**Identification among crystals of three elements of a crystal with a given Debye temperature**

The question addressed here is which of 13 crystals of three elements reaches a Debye temperature of 337.11 K, with a tolerance of 8.00 K. It is answered by calculating the Debye temperature with vdW-DF-cx in SIESTA, candidate by candidate. For all candidates, the mean atomic mass is available in advance, as shown below.

```
candidate     structure  mean atomic mass (u)
CsCdSb           P4/nmm                   122
CaMgGe     half-Heusler                    46
AgAuPd2            C2/m                   129
AlGa2Sb3          I-4m2                    89
Li4HI3            Pm-3m                    51
Na4BrF3           Pm-3m                    29
Ta2VMn             P2/m                   117
Cd4Te3Se          P-43m                   114
MgHgS2              R3m                    72
HgPbTe2            R-3m                   166
HfMoN2            P-6m2                    76
Cs3RbCl4          Im-3m                    78
Li2SnPb          P4/mmm                    85
```

Earlier results for crystals of three elements show that those with a higher mean atomic mass mostly have a lower Debye temperature. This trend guides the choice of the next candidate.

1. The first candidate is AlGa2Sb3, whose Debye temperature comes out as 259.29 K.
2. This lies below the target. With its lower mean atomic mass of 72 u, MgHgS2 is calculated next and gives 190.44 K.
3. With MgHgS2, the value departs from the target rather than approaching it, so the mean atomic mass cannot be the sole guide. The search is continued. With the value too low, Na4BrF3 is chosen next for its lower mean atomic mass of 29 u. The calculation returns 343.35 K.

With this result inside the tolerance, the crystal sought has been found after three runs.